Problem: find the shear strain between [001] and [010] for which the mean nearest-neighbour distance of HfPdSi (Pnma) is 2.5560 Å, within 0.0008 Å. Method: calculations with PET-MAD-S 1.6, carried out in UPET 0.3.1. Only the settings 0, +0.75, +1.5 and +2.25 % are available for the runs, so the answer has to be one of these.

The first run, at 0 %, gives 2.5608 Å.

Next comes +0.75 %, which gives 2.5559 Å. It is chosen because the first run, made at the extreme setting, gave a value that was too high, so only settings on the opposite side are left to try.

Since this value lies within the tolerance, no further run is needed.

For exactly 2.5560 Å, interpolation between the runs gives a setting of about +0.735 %.